### A search of crystals that contain sodium for a target refractive index

Here we search 14 crystals that contain sodium for one with a refractive index of 1.694, accepting a deviation of 0.030. The calculations, made one candidate at a time, use r2SCAN in the unnamed plane-wave code.

Earlier calculations have already given the band gap of every candidate. These values are collected in the following table.

| candidate | band gap (eV) |
|---|---|
| NaLiH4N2 (Fdd2) | 2.74 |
| KNaLi6Pb2O8 (P1) | 2.00 |
| K2Na3F5 (I4/mmm) | 6.72 |
| NaMg2AlTe4 (I-42m) | 2.87 |
| NaYSe2 (R-3m) | 2.29 |
| NaLiNb2O6 (C2/c) | 4.23 |
| NaMgAs (P4/nmm) | 1.70 |
| Na2Al2SeS3 (C2) | 4.02 |
| NaYSeS (Cm) | 2.47 |
| NaCdAgSiS4 (I-4) | 1.92 |
| NaNbO3 (R-3) | 4.57 |
| Na3TaSe3S (R3m) | 3.13 |
| Na3SbSe2S2 (Fmm2) | 1.87 |
| Na3NbSe4 (I-43m) | 1.58 |

For crystals that contain sodium, earlier results suggest a simple rule: where the band gap is larger, the refractive index is mostly lower. We let this rule guide the search. To begin with, we calculate Na3TaSe3S and find a refractive index of 1.546. Since the value is too low, the next candidate should have a smaller band gap. We take NaYSeS (2.47 eV) and find 2.247. A linear estimate from the last two results suggests a band gap of roughly 2.99 eV. Among those left, NaMg2AlTe4 is the nearest, at 2.87 eV. Its result is 2.239. In summary, the search closes without a result. The results so far and the guiding rule point to a band gap between 2.87 eV and 3.13 eV, but no untried candidate lies in that range. Across three runs, the closest value was 1.546, obtained for Na3TaSe3S.